### Which of the crystals that contain oxygen meets a target mean nearest-neighbour distance

We look for the crystal among 16 crystals that contain oxygen whose mean nearest-neighbour distance is 2.1610 Å, within 0.0200 Å, and calculate the mean nearest-neighbour distance of one candidate at a time with MACE-MPA-0 in MACE. The known mean atomic mass of the candidates is collected in the following table.

\begin{tabular}{lr}
\hline
candidate & mean atomic mass (u) \\
\hline
SrLi2TaNbO7 (Cmmm) & 41 \\
ZrHfSe2O2 (Pmm2) & 77 \\
ZrHf2TiO8 (I-4) & 52 \\
CdAgAsO4 (Cmcm) & 51 \\
AlBiTeO2 (I4mm) & 79 \\
YAgO3 (P6\_3cm) & 49 \\
MgCuO2 (P2\_1/m) & 30 \\
KSrNbBiO6 (F-43m) & 52 \\
LiNO2 (Imm2) & 13 \\
BiSbO4 (P-4m2) & 66 \\
Ba3HfTi2O9 (P4mm) & 55 \\
BaSrPb2O6 (Pmma) & 74 \\
Ba2ZnGeO5 (Pmm2) & 55 \\
ScBiO3 (Pmm2) & 60 \\
Nb3GeO8 (P4/mmm) & 40 \\
Li4ZrO4 (Cmcm) & 20 \\
\hline
\end{tabular}

For crystals that contain oxygen, earlier results link a higher mean atomic mass to a larger mean nearest-neighbour distance in most cases, and the search relies on this link.

For the first candidate, Ba2ZnGeO5, the calculation gives 2.0691 Å. The result falls short of the target. We turn to a crystal with a higher mean atomic mass, BiSbO4 with 66 u, and obtain 2.2036 Å. A linear estimate calls for a mean atomic mass of about 63 u. The nearest candidate still untried is ScBiO3, at 60 u, and its result is 2.1526 Å. This crystal fits the target of 2.1610 Å, and the search concludes after three runs in total.